Sought here is the biaxial strain in the (0001) plane at which BaTiO3 (R3m) attains an in-plane stress of −3.315 GPa, within 0.600 GPa, as calculated with PBE in VASP 6.6.1. Runs are restricted to -2, -1, +1 and +2 %, and no intermediate settings can be computed.

Starting at +1 %, the calculation yields 2.610 GPa. Because more stretching needs more tensile stress, a value that is too high calls for a move toward −1 %. The run there gives −2.954 GPa. With this, the search is complete after two runs.